This section describes a search for the share of S replaced by Se that brings the lattice parameter a of MgS (rock salt) to 5.109 Å, within 0.010 Å. All runs use PET-OMAD-S+D3(BJ) in UPET. The set of admissible settings is restricted to 0, 62.5, 75 and 100 %.

An initial calculation at 75 % yields 5.312 Å.

The value exceeds the target, but one run alone does not indicate the direction of change. A second calculation at 0 % gives 5.112 Å.

As this lies within the tolerance, the search terminates here.